Finding a crystal with a given substitution energy among point defects in crystals that contain silicon

The question was which of 15 point defects in crystals that contain silicon reaches a substitution energy of 3.309 eV within 0.100 eV, and we answered it by calculating one candidate at a time with PBE in VASP 6.6.1. Earlier calculations provide the change in volume per atom for the candidates, as summarised in the table.

```
candidate   crystal structure                                                               defect  change in volume (%)
Si3GeC4                  P3m1                                            N-doped, cell of 32 atoms                  −0.4
ScCuSi                  P-62m                                           As-doped, cell of 27 atoms                   0.8
Ca2SiCO6                  R32                                           Lu-doped, cell of 40 atoms                  −0.1
MgSiO3                    R32                                           Sn-doped, cell of 40 atoms                   3.7
Si2GeN4                P2_1/m                                           Se-doped, cell of 28 atoms                   2.1
Mg4SiSnO8               F-43m                                           Al-doped, cell of 28 atoms                   0.5
Si2SnC3                  Imm2                                            B-doped, cell of 30 atoms                   1.1
Cr3Si                   Pm-3n                                           Al-doped, cell of 32 atoms                   0.7
SiC                     I-4m2  Al-doped, +0.5% biaxial strain in the (001) plane, cell of 32 atoms                   0.5
Pd4Si3Ge                   R3                                           As-doped, cell of 32 atoms                   0.3
TiCoNiSi3                 R3m   Mo-doped, −1% biaxial strain in the (0001) plane, cell of 24 atoms                  −0.4
YNi2Si2                I4/mmm                                           Ag-doped, cell of 25 atoms                   2.2
Si5SnC6                  P31m                                           Ge-doped, cell of 36 atoms                   0.8
Zn3Si2GeN6               P31m                                           Ga-doped, cell of 36 atoms                   0.8
Si4SnC5                  P3m1                                           Nb-doped, cell of 40 atoms                  −1.0
```

In earlier results for point defects in crystals that contain silicon, the substitution energy was mostly higher where the change in volume per atom was larger. The search uses this as a guide. For N-doped Si3GeC4, the first candidate, the substitution energy is 0.197 eV. This is too low, so we turned to a crystal with a larger change in volume per atom: Ag-doped YNi2Si2, whose change in volume per atom is 2.2 %, gives 1.499 eV. Too low, so a larger change in volume per atom was needed next. Sn-doped MgSiO3, with a change in volume per atom of 3.7 %, yields 3.362 eV. The result falls within the tolerance, so this is the crystal the search was looking for.